# Crystals that contain indium screened for formation energy

Which of 9 crystals that contain indium has a formation energy of −0.3530 eV/atom within 0.0700 eV/atom? Candidates are calculated one after the other with r2SCAN+D4 in the unnamed code. Values of volume per atom for each candidate, from earlier calculations, are listed below.

```
candidate	volume per atom (Å³)
Ga3InSe4 (P3m1)	25.85
LaInO3 (R-3c)	13.98
In4SbAs3 (P-43m)	29.84
In2O3 (Ia-3)	13.02
AlGa2InO6 (Cm)	10.95
In2O3 (P-4m2)	13.96
Ga2In2Se3S (P3m1)	26.31
Ga3InSe4 (P2_1/m)	25.95
In2SeS (P-6m2)	28.30
```

Among crystals that contain indium, a larger volume per atom has mostly been found together with a higher formation energy in earlier results. This trend is used to select candidates.

First run: Ga3InSe4 (P3m1), with a formation energy of −0.6580 eV/atom.

Too low. Moving to a larger volume per atom, the next run is In2SeS (volume per atom 28.30 Å³), with a result of −0.7079 eV/atom.

In2SeS moved the result away from the target. The volume per atom is evidently an incomplete guide, and the search continues. Since the value is below the target, In4SbAs3 is chosen next for its larger volume per atom of 29.84 Å³. It yields −0.3159 eV/atom.

This meets the target of −0.3530 eV/atom, so the search ends with this crystal after three runs.